Target maximum zone-centre phonon frequency without LO shift in crystals of four elements

The aim is to find which of 12 crystals of four elements has a maximum zone-centre phonon frequency without LO shift of 604 cm⁻¹, within 20 cm⁻¹. The maximum zone-centre phonon frequency without LO shift is calculated for one candidate at a time with r2SCAN in the unnamed code. The mean atomic mass is already known for every candidate and is listed below.

```
candidate   structure  mean atomic mass (u)
ScZnGaO4          R3m                    35
K2TaNbO6           Cm                    45
InGaZnO4          R3m                    45
K2BiSbO4           C2                    59
Cs2BiSbO4          C2                    83
Si3Ge2SnN8         Cc                    33
ZrSi3Ge2N8         Cc                    31
BaSrTi2O6        Pmm2                    42
Zn2GaPN4          I-4                    36
AlGaInSb3          Cm                    96
GdBi2ClO4      P4/mmm                    84
CaCdC2O6          R-3                    27
```

The candidates are crystals of four elements. For such crystals of four elements, earlier results link a higher mean atomic mass with a lower maximum zone-centre phonon frequency without LO shift in most cases. The choice relies on this link.

For the first candidate, ZrSi3Ge2N8, the maximum zone-centre phonon frequency without LO shift comes out as 1024 cm⁻¹. Above target. Next is K2BiSbO4, chosen for its higher mean atomic mass (59 u), with the result 608 cm⁻¹. This is within the tolerance. The search ends after two runs with this crystal.